This search finds the strain along [001] under uniaxial stress that brings the transverse strain of Sr2TiNbO6 (P4/mmm) to 0.492 %, with a tolerance of 0.050 %. All runs were done with PBEsol in VASP. For this question, the choice is limited to -2.4, -1.2, +1.2 and +2.4 %, since those are the only settings at which runs are possible.

We start at −1.2 %. This gives 0.252 %. At this point the result is too low. It is known that a crystal that is stretched in one direction usually shrinks across it. Following that, the next run uses −2.4 %, and the value there is 0.508 %. That meets the target within the tolerance, which ends the search after two runs. Exactly 0.492 % corresponds, by interpolation between the runs, to about −2.32 %.